### The biaxial strain in the (111) plane at which Cr3Si (Pm-3n) reaches a target volume per atom

We want to find the biaxial strain in the (111) plane at which the volume per atom of Cr3Si (Pm-3n) reaches 11.193 Å³, within 0.030 Å³. We answer this with calculations using LAK in VASP. Only the following settings are possible for the runs: -3.6, -2.4, -1.2 and 0 %.

We start at 0 %. The result is 11.533 Å³. The result was too high, so the setting had to change. From physics, stretching a crystal usually gives it more volume. This points to -1.2 %, which gave 11.352 Å³. A straight line through the last two runs reaches the target at about -2.3 %. The nearest setting we can use is -2.4 %. It gives 11.173 Å³. This result is within the tolerance. The search took three runs in total.